**Finding the pressure that gives Rb2O (antifluorite) the wanted mean nearest-neighbour distance**

We want to know at what pressure the mean nearest-neighbour distance of Rb2O (antifluorite) comes to 2.895 Å, give or take 0.003 Å. To find out, we run MACE-MPA-0 in MACE. Runs can only be done at the following settings: 0, 0.5, 1, 1.5 and 2 GPa.

We start at 0 GPa and get 2.956 Å.

A value that is too high has to be corrected, and because pressure usually brings the atoms closer together, the correction means going to 1 GPa. That run gives 2.924 Å.

Drawing a straight line through the last two results, the target lies near 1.91 GPa. The nearest available setting, 2 GPa, gives 2.895 Å.

That falls within the tolerance, so the search is finished.

Below is the full list of runs, kept in the order in which they were made.

| pressure (GPa) | mean nearest-neighbour distance (Å) |
|---|---|
| 0 | 2.956 |
| 1 | 2.924 |
| 2 | 2.895 |